Using PET-OMat-S in UPET, we determined the biaxial strain in the (001) plane required for the mean nearest-neighbour distance of BiSbO4 (C2/c) to equal 2.0506 Å within 0.0010 Å. Runs are available at -1, 0, +1 and +2 % and at no other settings.

The first run was performed at 0 % and gave 2.0389 Å. It is known that stretching a crystal usually moves its atoms apart. With the current value too low, the search moved to +1 %, where the result was 2.0454 Å. From a linear estimate through the last two runs, the target should be reached at roughly +1.8 %. At +2 %, the closest accessible setting, the value was 2.0505 Å. The result is within the tolerance, and no further runs were needed. In total the search took three runs.